The aim of this part was to find the biaxial strain in the (001) plane at which the density of HfO2 (Pca2_1) reached 10.728 g/cm³, within 0.020 g/cm³. To answer this, calculations were run with LDA in SIESTA 5.4.2. Calculations could be done only for the settings -1.5, -0.75, 0, +0.75 and +1.5 %, and no values between or beyond these were available.

The first run, at 0 %, gave 10.947 g/cm³. At this point the value was too high. From physics, stretching a crystal usually lowers its density. Following this, +1.5 % was run next and gave 10.727 g/cm³. This was within the tolerance of the target, so the search ended. Interpolating between the runs, exactly 10.728 g/cm³ would have been reached at about +1.493 %.